Aim: find the biaxial strain in the (010) plane at which Zn6CdO7 (Imm2) has a volume per atom of 13.212 Å³, within 0.020 Å³. The runs use MACE-MPA-0 in MACE. The set-up allows 0, +0.8, +1.6 and +2.4 % only, so any answer has to come from one of these.

At 0 % the calculation returns 12.979 Å³. Current result too low. Physically, stretching a crystal usually gives it more volume. That points towards +0.8 %, which returns 13.090 Å³. The last two runs, joined by a straight line, point to roughly +1.68 %. Running at +1.6 %, the nearest available, gives 13.205 Å³. That is within the tolerance of the target, so the search stops here after three runs.